The aim is to find, among 11 crystals of three elements, one with a Young's modulus of 237.18 GPa, within 9.00 GPa. Candidates are calculated one by one with SevenNet-l3i5 in SevenNet.

Each candidate's mean nearest-neighbour distance is already known from earlier calculations, as listed below.

```
candidate	mean nearest-neighbour distance (Å)
Sc5Al2N7 (C2/m)	2.1159
LaTaO4 (Cmmm)	2.0674
AlCu6Ge (Pmm2)	2.5937
TiWO4 (Pc)	1.9671
W2MoO9 (Cmmm)	1.9278
CdPbP2 (P-4m2)	2.6341
Al5GaN6 (P31m)	1.9062
CuAu2Ge3 (P-3m1)	2.6115
In3Ni2Au (Cccm)	2.6890
Co2IrSi6 (P-3m1)	2.3055
Cr2GeO4 (spinel)	2.0685
```

In earlier results for crystals of three elements, mean nearest-neighbour distance and Young's modulus mostly move in opposite directions. A candidate with a larger mean nearest-neighbour distance is therefore expected to have a lower Young's modulus.

The search starts with In3Ni2Au, which gives 81.79 GPa. The result falls short of the target, so a crystal with a smaller mean nearest-neighbour distance follows. Co2IrSi6, with 2.3055 Å, gives 56.16 GPa. Co2IrSi6 breaks the rule of thumb by moving away from the target. The mean nearest-neighbour distance is not the only factor. The search continues from here. Since the value is too low, Al5GaN6 is tried next for its smaller mean nearest-neighbour distance of 1.9062 Å. It gives 279.73 GPa. Linear estimate: a mean nearest-neighbour distance of about 1.9822 Å. Nearest remaining candidate: TiWO4, at 1.9671 Å. Result: 167.73 GPa. The last two results, joined by a straight line, reach the target at a mean nearest-neighbour distance of about 1.9293 Å. Of those left, W2MoO9 (1.9278 Å) is closest. It gives 243.38 GPa. A match. Search finished after five runs.